**A screen of crystals of space group P3m1 by mean nearest-neighbour distance**

Which of 13 crystals of space group P3m1 has a mean nearest-neighbour distance of 2.11 Å, within 0.03 Å? The mean nearest-neighbour distance is calculated for one candidate at a time. The calculations use PET-OMAD-S in UPET 0.3.1. No calculation is needed for the mean atomic mass. It is known for every candidate, as listed.

| candidate | mean atomic mass (u) |
|---|---|
| Zn6CdHgS8 | 60 |
| Ta2V3MoC6 | 57 |
| Si2C | 23 |
| ZrHf2BC2 | 81 |
| Zr3Hf2TaN6 | 75 |
| Ag9Au5 | 140 |
| AlGa5PN5 | 40 |
| Al2GaSb2As | 74 |
| ZnCd3Sn2Se5S | 89 |
| In8Sb3As4N | 100 |
| BaGaSiH | 59 |
| Zn2CdHgSe2S2 | 83 |
| NbSi2SnC2 | 49 |

Earlier results cover crystals of space group P3m1. In them, the mean nearest-neighbour distance is mostly larger where the mean atomic mass is higher. This helps decide which candidate to try.

First comes NbSi2SnC2. Its result is 2.02 Å.

The value falls short. So the search moves to a higher mean atomic mass. Next is BaGaSiH, with 59 u. It yields 2.13 Å.

This crystal meets the target of 2.11 Å. The search is complete.